At what biaxial strain in the (001) plane does the electronic permittivity of CaCrO4 (I4_1/amd) reach 3.490, to within 0.006? Calculations with PBE in VASP 6.6.1 answer the question. Any answer has to come from a short list, since runs are available at -1.5, -0.75, 0, +0.75 and +1.5 % and nowhere in between.

We begin at 0 %, which yields 3.553.
That is too high, and a single run does not show which way to go, so a second is made at +0.75 %. It gives 3.521.
If the last two results are joined by a straight line, the target lies at about +1.48 %. The nearest setting available, +1.5 %, gives 3.488.
Close enough to the target of 3.490, that result ends the search.